We search 11 crystals with the rock-salt structure for a minimum direct gap of 5.077 eV. The tolerance is 0.200 eV. Candidates are calculated one at a time with PBE in Elk. Before these calculations, all structures had been relaxed with PBEsol.

The mean atomic mass is available for all candidates:

| candidate | mean atomic mass (u) |
|---|---|
| MgTe | 76.0 |
| GeTe | 100.1 |
| MgSe | 51.6 |
| KF | 29.0 |
| CaO | 28.0 |
| CaS | 36.1 |
| LiBr | 43.4 |
| RbCl | 60.5 |
| PbSe | 143.1 |
| MgO | 20.2 |
| LiH | 4.0 |

Among crystals with the rock-salt structure, a higher mean atomic mass mostly goes with a smaller minimum direct gap. Earlier results show this. It guides which candidate to try next.

1. First candidate: KF, with a minimum direct gap of 6.338 eV.
2. Too high. The next choice is RbCl, whose mean atomic mass is higher, at 60.5 u. Its result is 5.058 eV.

That crystal meets the target of 5.077 eV. The search ends after two runs.